Goal: which of 9 crystals that contain germanium has a minimum direct gap of 0.40 eV, within 0.03 eV? Minimum direct gap calculated one candidate at a time, with PBE in FLEUR. Relaxation was done separately, with rev-vdW-DF2. Known mean atomic mass for each candidate:

| candidate | structure | mean atomic mass (u) |
|---|---|---|
| Ge3SnS4 | Pm | 58.10 |
| GeSnSe2 | Pmn2_1 | 87.32 |
| GeSn3O4 | Cm | 61.59 |
| ScGe2SbSe5 | P3m1 | 78.54 |
| ScGe2SbS5 | P3m1 | 52.48 |
| GaGe2BiSe5 | P3m1 | 90.98 |
| Ge4TeSe2S | Pm | 76.02 |
| ScGe2SbTe5 | P3m1 | 105.55 |
| GeSe | Cmcm | 75.80 |

For crystals that contain germanium, a higher mean atomic mass mostly goes with a smaller minimum direct gap. That is from earlier results. We use it to pick the next candidate.

First calculation, Ge3SnS4: 1.20 eV.

Over target, so higher mean atomic mass next. Candidate GaGe2BiSe5, mean atomic mass 90.98 u. Result: 0.40 eV.

This crystal is the one we wanted. Search done after two runs.